# Search among crystals that contain nitrogen for a crystal with a given effective hole mass

Candidates from 13 crystals that contain nitrogen are calculated one by one with r2SCAN in VASP 6.6.1 until one has an effective hole mass of 1.1 mₑ within 0.1 mₑ. The structures had been relaxed with PBE before these calculations. Values of minimum direct gap for all candidates, taken from earlier calculations, are as follows.

```
candidate        minimum direct gap (eV)
ScInN2 (Cm)                          1.9
GaAl3N4 (P3m1)                       3.7
YSc2InN4 (R3m)                       2.0
Y2GaInN4 (Cm)                        1.3
YSc2N3 (C2/m)                        0.9
Al3InN4 (P3m1)                       1.7
YAlBN3 (P3m1)                        2.1
Sc2AlN3 (I-4m2)                      2.8
Sc4InN5 (C2/m)                       1.7
AlInB2N4 (P3m1)                      0.9
Al4N3F3 (C2)                         3.7
YScN2 (P4/mmm)                       0.4
Y2Al3BN6 (P3m1)                      2.0
```

The choice uses the trend found earlier for crystals that contain nitrogen: a larger minimum direct gap mostly comes with a larger effective hole mass.

The search begins with ScInN2, with an effective hole mass of 0.7 mₑ.

Since the result is too low, we turn to a larger minimum direct gap and take YAlBN3 (2.1 eV). It gives 1.1 mₑ.

This result is within tolerance of the target, so this is the crystal sought.